Using UPET with PET-OMat-S, I searched for the share of La replaced by Y at which the density of LaN (rock salt) comes to 6.335 g/cm³, within 0.050 g/cm³. The settings we could run are 0, 25, 50, 75 and 100 %. Nothing in between was computed.

The first calculation, at 100 %, gives 5.796 g/cm³. First run: an extreme setting, and the value is too low. There is nothing further out in that direction, so the search moves the other way. 50 % gives 6.318 g/cm³. This one is inside the tolerance, and the search ends with two runs.